# A search over pressure for a chosen lattice parameter a of Al3GaB2N6 (P3m1)

Calculations with PBEsol in VASP were used to determine at which pressure the lattice parameter a of Al3GaB2N6 (P3m1) came to 2.939 Å, within 0.003 Å. Only the settings 0, 4, 8 and 12 GPa were available for the runs.

At 0 GPa, the first run gave 2.958 Å. At this stage the result was too high. It is known that pressure usually shortens the lattice parameters, so the search moved to 4 GPa. There the value was 2.940 Å. The search was therefore finished, having reached 2.939 Å within the tolerance.